The biaxial strain in the (001) plane at which Au2Pb (cubic Laves) reaches a set mean nearest-neighbour distance

At which biaxial strain in the (001) plane does the mean nearest-neighbour distance of Au2Pb (cubic Laves) come to 3.018 Å, within 0.002 Å? The search answers this with PET-OMat-S calculations in UPET 0.3.1. Calculations are available only at -1.5, -1, -0.5 and 0 %.

The first run is at 0 %. It gives 3.033 Å. A result that is too high calls for a change of setting. The change is chosen because stretching a crystal usually moves its atoms apart. −0.5 % is taken next. It yields 3.019 Å. The target of 3.018 Å is reached within the tolerance. The search ends after two runs.